Finding a crystal with a target mean nearest-neighbour distance among crystals that contain mercury

Using SevenNet 0.13.0 with SevenNet-l3i5, we calculate the mean nearest-neighbour distance of 14 crystals that contain mercury one by one until one comes to 2.62 Å, within 0.02 Å. For every candidate, the mean atomic mass is known beforehand and given below.

```json
[
  {"candidate": "Zn2CdHg3Se6", "structure": "P3m1", "mean atomic mass (u)": 109.90},
  {"candidate": "Rb3KHg2O4", "structure": "Amm2", "mean atomic mass (u)": 76.07},
  {"candidate": "ZnHgSeS", "structure": "P3m1", "mean atomic mass (u)": 94.25},
  {"candidate": "ZnHgO2", "structure": "Cmmm", "mean atomic mass (u)": 74.49},
  {"candidate": "ZnHgTeSe", "structure": "Pmm2", "mean atomic mass (u)": 118.14},
  {"candidate": "ZnHgS2", "structure": "Cm", "mean atomic mass (u)": 82.52},
  {"candidate": "Cu2HgSiTeSeS2", "structure": "Cm", "mean atomic mass (u)": 78.31},
  {"candidate": "CdHg4Se5", "structure": "Imm2", "mean atomic mass (u)": 130.96},
  {"candidate": "Zn2CdHgS4", "structure": "P3m1", "mean atomic mass (u)": 71.50},
  {"candidate": "CaMg2HgO4", "structure": "R3m", "mean atomic mass (u)": 44.16},
  {"candidate": "Be2Hg2SeS3", "structure": "P3m1", "mean atomic mass (u)": 74.29},
  {"candidate": "Mg2Hg2SeS3", "structure": "P3m1", "mean atomic mass (u)": 78.12},
  {"candidate": "Zn5Hg2SeS6", "structure": "R3m", "mean atomic mass (u)": 71.39},
  {"candidate": "CaMg2HgTe4", "structure": "R3m", "mean atomic mass (u)": 99.96}
]
```

Candidates are chosen using a trend seen in earlier results for crystals that contain mercury. Those with a higher mean atomic mass mostly show a larger mean nearest-neighbour distance.

First, ZnHgSeS: the result is 2.50 Å. Too low. The next choice is Zn2CdHg3Se6, whose mean atomic mass of 109.90 u is higher, and its result is 2.60 Å. With this, the crystal that was looked for is found.